### On the refractive index of crystals that contain gallium and the choice of a crystal with a set value

Among 11 crystals that contain gallium, a crystal with a refractive index of 3.07, within 0.05, was sought by calculating the refractive index of one candidate after another with r2SCAN in the unnamed plane-wave code. The table below lists the candidates together with their minimum direct gap, taken from earlier calculations.

```
candidate	structure	minimum direct gap (eV)
LaGaO3	R-3c	4.59
Ga2InP3	I-4m2	1.62
Ga2SiGeO7	Cm	3.57
Sc3GaIn2N6	R3	2.01
AlGa2N3	Imm2	2.96
LiMg2GaS4	I-42m	3.86
AlGaTe5	I-4	1.73
Al4GaAsP4	R3m	2.27
Ga2AsP	Pmn2_1	1.58
Al5GaSb6	Pmm2	1.44
GaP	zinc blende	2.36
```

The choice was guided by earlier results for crystals that contain gallium, in which a larger minimum direct gap usually accompanied a lower refractive index. The initial candidate, AlGaTe5, has a calculated refractive index of 3.33. Since the value exceeds the target, the next candidate is GaP, whose minimum direct gap is larger at 2.36 eV. Its result is 3.06. This crystal is therefore the one that was sought, and the search ended there.